The target is a Debye temperature of 1053.12 K for HfB2 (P6/mmm), within 50.00 K. The setting to vary is share of Hf replaced by V. Each run uses PBEsol in VASP. The settings at which a calculation may be performed are restricted to 0, 33.3, 66.7 and 100 %.

A first calculation at 66.7 % gives 893.68 K. The value is below the target. The direction is not yet known. A second run at 100 % gives 1166.52 K. The available settings cannot reach 1053.12 K. The target lies between the results of the neighbours 66.7 % and 100 %. Each result is outside the tolerance. The nearer one belongs to 100 %: 1166.52 K. On a straight line, the target would be reached at about 86 %.